Among 9 crystals of space group R32 that contain bismuth, I searched for one whose lattice parameter a equals 6.02 Å to within 0.03 Å, using PBEsol calculations in VASP 6.6.1, one candidate at a time. The mean atomic mass of each candidate is already known and is listed in the following table.

| candidate | mean atomic mass (u) |
|---|---|
| Ni6BiSb5 | 97.49 |
| SrTiBi2O6 | 64.94 |
| ZrPbBi2O6 | 81.24 |
| Pb5Bi | 207.50 |
| LiBiO3 | 52.78 |
| LaFe2BiO6 | 55.56 |
| LaTi2BiO6 | 53.96 |
| RbLiBi2O6 | 60.64 |
| ScAl2BiO6 | 40.39 |

In earlier results for crystals of space group R32 that contain bismuth, the ones whose mean atomic mass is higher mostly have a lattice parameter a that is larger. This trend, which I apply only within crystals of space group R32 that contain bismuth, guided the choice.

For the first candidate, RbLiBi2O6, the calculation gives 5.79 Å.

Because this is too low, I picked ZrPbBi2O6 next, with a higher mean atomic mass (81.24 u). The calculation yields 6.13 Å.

Drawing a straight line through the two most recent results gives a mean atomic mass of roughly 74.58 u. I therefore calculated SrTiBi2O6 (64.94 u), the nearest candidate left, and obtained 6.02 Å.

The search therefore ends here, with this crystal as the one sought.